Searching among crystals of four elements for a given band gap

Among 15 crystals of four elements, which reaches a band gap of 3.45 eV to within 0.10 eV? SIESTA calculations with vdW-DF-cx, one candidate at a time, will tell. Before the property calculations, each structure was relaxed with PBEsol.

The candidates and their known mean atomic mass:

```
candidate            mean atomic mass (u)
TiSnPb2O6 (P4mm)                     67.7
BaCa2Sn3O9 (P4/mmm)                  47.8
Y2Sc2AlN5 (Cm)                       36.5
Sr2ZrTiO6 (Pmm2)                     41.0
NaAgH2O2 (Pma2)                      27.5
La2MgMnO6 (R-3)                      45.3
TiTa2CN2 (P-3m1)                     75.0
ZrSiGeC (P3m1)                       51.0
TiRu2MoN4 (P3m1)                     50.2
BaNi2P2O8 (R-3)                      34.2
Sc2Al2InN5 (R3m)                     32.9
CrFeBi2O6 (R3)                       62.2
Co2CuAg3Sn2 (P-4m2)                  92.8
ScAl2GaO6 (Pm)                       26.5
ZrTaNb2N4 (R-3m)                     64.3
```

In earlier results for crystals of four elements, mean atomic masses and band gaps mostly move in opposite directions: a higher mean atomic mass, a smaller band gap. The selection follows this trend.

Starting with BaCa2Sn3O9, the band gap comes out at 1.08 eV. The value falls short of the target, so the next candidate has a lower mean atomic mass. ScAl2GaO6, at 26.5 u, gives 3.41 eV. The crystal fits the target 3.45 eV. The search is finished.